Search over pressure for the band gap of NaBr (rock salt)

This section finds, by LDA+SOC calculations in Elk 10.4.9, the pressure at which the band gap of NaBr (rock salt) comes within 0.02 eV of 3.86 eV. Structures: relaxed with r2SCAN prior to the calculations reported here. Calculations are available only at 0, 1.5, 3 and 4.5 GPa.

Run 1: 0 GPa, result 3.67 eV. The value from the first run, taken at the outermost setting, was too low. This left one side of the range open, and 1.5 GPa was tried next, with the result 3.85 eV. This satisfies the tolerance for the target value 3.86 eV, and the search ends after two runs.